## A hunt through aluminium-doped crystals for a given substitution energy

Which of 13 aluminium-doped crystals has a substitution energy of -0.40 eV, within 0.06 eV? We calculate the substitution energy of one candidate at a time with PBEsol in GPAW 26.7.0. Each candidate's change in volume per atom comes from earlier calculations and appears in the table below.

\begin{tabular}{lrrr}
\hline
candidate & crystal structure & defect & change in volume (\%) \\
\hline
Si & diamond & Al-doped, cell of 32 atoms & 0.77 \\
Si6Ge5C & P3m1 & Al-doped, cell of 36 atoms & 0.41 \\
CsGeBr3 & R3m & Al-doped, cell of 35 atoms & -2.24 \\
WSiC2 & R3m & Al-doped, cell of 28 atoms & 1.12 \\
ZrNiSn & I-4m2 & Al-doped, −1\% biaxial strain in the (001) plane, cell of 24 atoms & -0.24 \\
SiGe2Sn & R3m & Al-doped, cell of 28 atoms & -1.61 \\
TaWSi2Ge2 & Amm2 & Al-doped, cell of 36 atoms & 0.08 \\
GaIr & CsCl type & Al-doped, cell of 32 atoms & -0.15 \\
SrZn2P2 & P-3m1 & Al-doped, cell of 30 atoms & 0.40 \\
Si7Ge & P-43m & Al-doped, cell of 32 atoms & 0.75 \\
Ge3TeSeS & P3m1 & Al-doped, cell of 24 atoms & -1.40 \\
SiGeSn & P3m1 & Al-doped, cell of 24 atoms & 0.09 \\
Zr2Si & I4/mcm & Al-doped, cell of 24 atoms & 0.96 \\
\hline
\end{tabular}

The search draws on a trend in earlier results for aluminium-doped crystals. Those with a larger change in volume per atom mostly show a higher substitution energy.

First up is Al-doped Si, yielding 0.88 eV. To bring the value down, we try Al-doped Ge3TeSeS, with a change in volume per atom of -1.40 %, which is smaller. It returns -0.42 eV. With that, the search finds its crystal and ends.